**Tuning the volume per atom of TiTaSi4 (P2_1/m) by biaxial strain in the (100) plane**

At which biaxial strain in the (100) plane does the volume per atom of TiTaSi4 (P2_1/m) reach 14.90 Å³, within 0.01 Å³? Calculations with SevenNet-l3i5 in SevenNet 0.13.0 answer this. Runs are possible only at the following settings: -0.5, 0, +0.5 and +1 %.

The first run, at 0 %, gives 14.84 Å³. The current value is too low. It is known that stretching a crystal usually gives it more volume. The next setting is therefore +0.5 %, giving 14.90 Å³. This is within the tolerance. The search is complete after two runs.